**Search among crystals of space group P-4m2 for a specified Young's modulus**

This search concerns 10 crystals of space group P-4m2, of which one with a Young's modulus within 4.0 GPa of 109.9 GPa is to be found. Each candidate is evaluated separately in SevenNet with SevenNet-0. The table below lists the mean nearest-neighbour distance of the candidates, as determined in earlier calculations.

```json
[
  {"candidate": "Hg2SeS", "mean nearest-neighbour distance (Å)": 2.638},
  {"candidate": "SiSn3", "mean nearest-neighbour distance (Å)": 2.698},
  {"candidate": "Zr2HfTiSe8", "mean nearest-neighbour distance (Å)": 2.732},
  {"candidate": "TiSiC2", "mean nearest-neighbour distance (Å)": 1.943},
  {"candidate": "ZrHfNb2O8", "mean nearest-neighbour distance (Å)": 2.051},
  {"candidate": "GaInP2", "mean nearest-neighbour distance (Å)": 2.447},
  {"candidate": "Fe3Co2Ni7", "mean nearest-neighbour distance (Å)": 2.481},
  {"candidate": "Ga2SbP", "mean nearest-neighbour distance (Å)": 2.475},
  {"candidate": "FeNi3Pd3Pt", "mean nearest-neighbour distance (Å)": 2.635},
  {"candidate": "ZnCuO2", "mean nearest-neighbour distance (Å)": 1.986}
]
```

Earlier results for crystals of space group P-4m2 show that those with a larger mean nearest-neighbour distance mostly have a lower Young's modulus. This is used to guide the choice of candidates. SiSn3 was calculated first and yielded 39.7 GPa. To bring the value up, the next pick had a smaller mean nearest-neighbour distance. It was ZrHfNb2O8, whose mean nearest-neighbour distance was 2.051 Å, and the result was 112.1 GPa. The value falls within the tolerance, so the search was stopped at this crystal.